The aim is to find the biaxial strain in the (010) plane at which TiTaNb2O8 (Pm) has a volume per atom of 11.898 Å³, within 0.030 Å³. Each run is a PBE calculation in VASP. The choice of setting is restricted to 0, +1.2, +2.4 and +3.6 %.

At 0 %, the result is 11.741 Å³. Because stretching a crystal usually gives it more volume, a value that is too low calls for a move toward +1.2 %. That run gives 11.909 Å³. That meets the target of 11.898 Å³. Search complete. An interpolation between the runs gives about +1.12 % for exactly 11.898 Å³.